The aim is to find the pressure that brings the lattice parameter c of Ag2AuBi2 (Cmce) to 4.9995 Å, to within 0.0006 Å. Each run is a calculation with PET-OMAD-S in UPET 0.3.1. Calculations are available only at 0, 0.5, 1 and 2 GPa.

A first run at 0 GPa yields 5.0018 Å.

The value found up to this point is too high. Pressure usually shortens the lattice parameters, so the search moves to 1 GPa, where the result is 4.9966 Å.

Drawing a straight line through the last two results puts the target near 0.44 GPa. The run is made at 0.5 GPa, the nearest available setting, and gives 4.9993 Å.

That is close enough to the target of 4.9995 Å, and the search stops here.